### Worked example: finding the biaxial strain in the (001) plane at which Ge2BiSbTe5 (Cm) reaches a chosen mean nearest-neighbour distance

Let us find the biaxial strain in the (001) plane at which Ge2BiSbTe5 (Cm) reaches a mean nearest-neighbour distance of 2.8909 Å, to within 0.0009 Å. We try settings one at a time, calculating each with CP2K at the PBEsol level. For this exercise, a calculation can be done at -2.25, -1.5, -0.75 and 0 %, but not in between or beyond these values.

The first run, at 0 %, gives 2.9015 Å. The value so far is too high. Since stretching a crystal usually moves its atoms apart, the next setting should be −0.75 %. It gives 2.8962 Å. Drawing a straight line through the last two points, we expect the target near −1.50 %. We run the closest setting, −1.5 %, and get 2.8912 Å. That is within the tolerance of the target, so no further runs are needed.